# Screening crystals of space group P6_3/mmc for a target band gap

Our question: which of 9 crystals of space group P6_3/mmc has a band gap of 0.895 eV, within 0.070 eV? We calculate the band gap for one candidate at a time, with BEEF-vdW in VASP. Each candidate's mean nearest-neighbour distance is known from earlier calculations. The table lists them.

| candidate | mean nearest-neighbour distance (Å) |
|---|---|
| WTe2 | 2.750 |
| NaBeP | 2.438 |
| MoTe2 | 2.747 |
| LiO | 1.812 |
| NaBeAs | 2.532 |
| NaBeBi | 2.807 |
| YCuO2 | 1.965 |
| Co3Si | 2.441 |
| YAgO2 | 2.151 |

Here a rule from crystals of space group P6_3/mmc helps. As the mean nearest-neighbour distance goes up, the band gap mostly goes down in these crystals. We choose accordingly. Candidate one is LiO, with a result of 2.130 eV. Above the target, so the next candidate should have a larger mean nearest-neighbour distance. NaBeP, at 2.438 Å, gives 1.605 eV. Since the value exceeds the target, the next candidate should have a larger mean nearest-neighbour distance. This is MoTe2, at 2.747 Å, which yields 0.871 eV. MoTe2 gives 0.871 eV. That meets the target of 0.895 eV. It took three runs.